Take Ga8Se7S (P3m1). Which biaxial strain in the (0001) plane gives it a volume per atom of 24.03 Å³, to within 0.06 Å³? We'll find out by running PBE+D3(BJ) in VASP. The choices are -3.6, -2.4, -1.2 and 0 %. Those are the only settings we can run.

First run: -3.6 %. Result: 22.82 Å³. Right now we are too low. Here is the physics: stretching a crystal usually gives it more volume. That points to -1.2 %. The result is 23.64 Å³. Draw a straight line through the last two runs. It hits the target at about -0.1 %. The nearest setting we can use is 0 %. There we get 24.04 Å³. That is within the tolerance. We stop here.